The target is a lattice parameter a of 2.952 Å for AlRu (CsCl type), with a tolerance of 0.008 Å. The setting varied is share of Ru replaced by Co, and each point is calculated with r2SCAN in the unnamed code. The accessible settings are limited to 0, 25, 50, 75 and 100 %.

The search begins at 100 %, with a result of 2.823 Å. At the end of the range, the first run fell short of the target. That leaves the settings on one side only. With 75 %, the result is 2.871 Å. A straight line through the two latest results crosses the target at roughly 33 %. With 25 % as the nearest available setting, the run gives 2.951 Å. This meets the target within the tolerance, which ends the search.